I tried to determine the strain along [0001] under uniaxial stress at which ScAl2GaO6 (P-3m1) reaches a mean nearest-neighbour distance of 1.914 Å, allowing a deviation of 0.002 Å. All runs were done with PET-OMat-S in UPET. My calculations are limited to the settings -3, -1.5, 0, +1.5 and +3 %.

I started at 0 % and got 1.921 Å. Because stretching a crystal usually moves its atoms apart, and my value was too high, I tried -3 % next and obtained 1.907 Å. From a linear estimate based on the last two runs, the target should be at about -1.5 %. I ran the closest available setting, -1.5 %, and got 1.913 Å. The result is within the tolerance, which ended the search after three runs.